## Selecting a candidate by ionisation energy from films with (010) faces

Target: an ionisation energy of 7.80 eV, within 0.10 eV, among 14 films with (010) faces. Each candidate is calculated in turn with PBE in GPAW 26.7.0.

Known values of the mean nearest-neighbour distance, from earlier calculations, are as follows.

| candidate | crystal structure | film | mean nearest-neighbour distance (Å) |
|---|---|---|---|
| Ge2TeS(010) | Cm | 8.1 Å | 2.527 |
| SiGeO4(010) | Cmmm | 12.4 Å | 1.818 |
| Ga2S3(010) | Cc | 13.1 Å | 2.269 |
| GaCuTeSe(010) | Cc | 8.3 Å | 2.451 |
| Sc2AlN3(010) | Immm | 8.9 Å | 2.127 |
| YIn2N3(010) | Immm | 9.7 Å | 2.334 |
| Al2AsP(010) | Cm | 11.9 Å | 2.390 |
| Cd2SnO4(010) | Pbam | 15.2 Å | 2.128 |
| MgMnS2(010) | Cm | 3.6 Å | 2.391 |
| NbAlO4(010) | Cmmm | 6.6 Å | 1.893 |
| TlAgTe(010) | Pnma | 9.9 Å | 2.908 |
| HfTiS4(010) | Pc | 6.2 Å | 2.360 |
| SiO2(010) | Pna2_1 | 10.7 Å | 1.612 |
| LiInSe2(010) | Pna2_1 | 4.3 Å | 2.503 |

As earlier results for films with (010) faces show, a larger mean nearest-neighbour distance usually means a lower ionisation energy. Candidates are chosen with this in mind.

1. A first calculation for TlAgTe(010) returns 4.73 eV.
2. Since the result falls short, Cd2SnO4(010) is chosen for its smaller mean nearest-neighbour distance of 2.128 Å. Result: 5.87 eV.
3. With the result too low, the search moves to SiO2(010), whose mean nearest-neighbour distance is 1.612 Å, a smaller value. It yields 8.06 eV.
4. Drawing a straight line through the last two points places the target near a mean nearest-neighbour distance of 1.673 Å. SiGeO4(010) (1.818 Å) is nearest among those left and gives 7.79 eV.

That matches the target of 7.80 eV, and the search ends after four runs.